At what pressure would the volume per atom of BN (P6_3/mmc) reach 9.73 Å³, within 0.20 Å³? Calculations with r2SCAN+rVV10 in the unnamed code were used to find out. Only a fixed set of settings was available for the simulations: -2, 0, 0.3, 0.7, 1.5, 3, 5, 9, 10 and 30 GPa.

Starting at 9 GPa, the calculation returned 7.70 Å³. With the current value too low, the search drew on a basic fact: pressure lowers the volume per atom. Following it, the next run was made at 5 GPa and gave 8.06 Å³.

The change was in the right direction but too small, so 1.5 GPa was tried next and gave 8.52 Å³. A straight line through the last two runs reached the target at about -7.71 GPa. The nearest available setting was -2 GPa, which gave 9.77 Å³. This result fell within the tolerance, so no further runs were needed. In all, the search took four runs.